This search looks for a crystal with a Young's modulus of 112 GPa, within 4 GPa, among 13 crystals of space group P-43m. The Young's modulus is calculated with r2SCAN in GPAW 26.7.0, one candidate at a time. The table below gives the known formation energy of each candidate. The values are taken from earlier calculations.

\begin{tabular}{lr}
\hline
candidate & formation energy (eV/atom) \\
\hline
Ga4SbAs3 & -0.38 \\
Si3As4 & -0.05 \\
In4SbP3 & -0.31 \\
Si5Ge3 & 0.02 \\
Si3Ge5 & 0.02 \\
ZnCd3Te4 & -0.56 \\
Al4SbAs3 & -0.52 \\
Ge7C & 0.31 \\
Zn4TeSe3 & -0.76 \\
Al4As3P & -0.66 \\
In4SbAs3 & -0.34 \\
Ge5C3 & 0.57 \\
Si7Ge & 0.01 \\
\hline
\end{tabular}

For crystals of space group P-43m, earlier results show a trend. Where the formation energy is higher, the Young's modulus is mostly higher. The choice of candidates follows this trend. Ge7C is calculated first. It gives 146 GPa. The value is too high. Si5Ge3 is calculated next, because its formation energy of 0.02 eV/atom is lower. The result is 154 GPa. The rule of thumb fails for Si5Ge3, whose result moved away from the target. This shows that the formation energy does not explain everything. The search proceeds. Since the value is too high, the next crystal needs a lower formation energy. In4SbP3 has a formation energy of −0.31 eV/atom. Its calculated value is 79 GPa. A linear estimate from the last two results points to a formation energy of about −0.16 eV/atom. The closest remaining candidate is Si3As4, with −0.05 eV/atom. Its result is 113 GPa. The sought crystal has been found. No further candidates are checked.